# Screening crystals of three elements for a wanted effective hole mass

Among 12 crystals of three elements, we search for one with an effective hole mass of 0.25 mₑ within 0.05 mₑ, calculating each candidate separately with PBEsol in GPAW. Earlier calculations provide the band gap of each candidate, as listed below.

```
candidate  structure  band gap (eV)
ZnCd7Se8        P3m1           0.53
Ag3PS3           R3c           0.95
PbSe2O5       P2_1/c           2.97
Zn4TeSe3        P3m1           0.51
NaLiTe          Pnma           2.34
Li6SbAs       P4/nmm           0.89
Al3As2P           Cc           1.34
Mg4Te3Se       I-42m           2.20
Lu2Zr2O7       Fd-3m           2.23
CaWSe4        I4_1/a           0.30
Ge5Te3S2          Cm           0.41
WSeO6            R-3           1.39
```

The choice was guided by earlier results for crystals of three elements, among which those with a larger band gap mostly also have a larger effective hole mass. The first calculation, for Mg4Te3Se, gives 0.43 mₑ. The value lies above the target. The next candidate, WSeO6, has a smaller band gap of 1.39 eV and gives 2.17 mₑ. WSeO6 moves the result away from the target instead of closer, so other factors besides the band gap matter. The search goes on. Since the value is too high, the next candidate is Ge5Te3S2, with a smaller band gap of 0.41 eV. Its result is 0.07 mₑ. A straight line through the last two results suggests a band gap near 0.49 eV. Of those remaining, Zn4TeSe3 (0.51 eV) is closest, and it gives 0.25 mₑ. This crystal meets the target within the tolerance, which ended the search after four runs.